The task is to find the strain along [100] under uniaxial stress that gives In3Sb2As (Imm2) a volume per atom of 33.342 Å³. The result may differ from the target by 0.020 Å³. Each run uses PBEsol in CP2K 2026.2. Runs can be carried out at -1.5, -0.75, 0, +0.75 and +1.5 % and at no other settings.

The search starts at 0 %. The result is 33.238 Å³. At this point the value is too low. The relevant fact is that stretching a crystal usually gives it more volume. This points to +0.75 % as the next setting. The run gives 33.330 Å³. This is within the tolerance of the target. The search stops here.